Sought here is the share of Al replaced by Ga at which Al4CO4 (Cmc2_1) attains a mean nearest-neighbour distance of 1.8182 Å, within 0.0040 Å, as calculated with MACE-MPA-0 in MACE. For this search, the permitted settings are 0, 37.5, 50, 87.5 and 100 % and no others.

A first run at 37.5 % results in 1.8303 Å. This is above the target, and one run does not show which way to go, so a second run is made at 0 %. It gives 1.8115 Å. Although 1.8182 Å lies between the results for 0 % and 37.5 %, two neighbouring settings, neither is within the tolerance, and the search stops without a match. The nearer is 0 %, giving 1.8115 Å. Linear interpolation between them reaches the target at about 13 %.